## Matching a wanted electron affinity within films with (100) faces

Among 12 films with (100) faces, one with an electron affinity of 3.9 eV, within 0.1 eV, is sought. Calculations use PW91 in SIESTA, for one candidate at a time. These calculations start from structures relaxed beforehand with PBEsol. For each candidate, the band gap is known from earlier work. The table collects these results.

```
candidate       crystal structure             film  band gap (eV)
CsRbSe(100)                P4/nmm           11.5 Å          1.857
MgZnO2(100)                Pmn2_1            6.5 Å          2.400
In2O3(100)                   C2/m            5.8 Å          0.836
AlIn2N3(100)               Cmc2_1           15.3 Å          0.971
ZrO2(100)                P4_2/nmc            5.4 Å          2.568
Sc3Ga2N5(100)                C2/m            9.0 Å          0.893
YAlO3(100)                   Pnma           10.7 Å          3.630
AlIn2P3(100)                I-4m2            8.1 Å          1.277
Al3Ga2Sb5(100)                 C2           19.4 Å          0.567
HfSnO4(100)                  Cmmm           13.6 Å          1.460
Si3C(100)                  Pmn2_1            6.7 Å          0.168
Si3GeSn2(100)               I-4m2  8.3 Å, H-capped          0.952
```

For films with (100) faces, a larger band gap mostly goes with a smaller electron affinity. The search uses this trend to pick candidates.

We start with Sc3Ga2N5(100). The calculated electron affinity is 3.2 eV.

This is too low. So a crystal with a smaller band gap is next: Al3Ga2Sb5(100), with a band gap of 0.567 eV. It gives 3.9 eV.

With 3.9 eV, Al3Ga2Sb5(100) meets the target. The search ends after two runs.